Here is our question. At which strain along [001] under uniaxial stress does the density of TaNbN2 (Cm) reach 11.00 g/cm³, within 0.01 g/cm³? We answer it with PBEsol calculations in SIESTA. Keep in mind that only a few settings are available. They are -1.2, 0, +1.2 and +2.4 %.

Let us start with 0 %. The result is 11.13 g/cm³. The current value is too high. Here the physics helps, since stretching a crystal usually lowers its density. The next setting is therefore +2.4 %. It gives 11.00 g/cm³. This value lies within the tolerance. The search ends after two runs.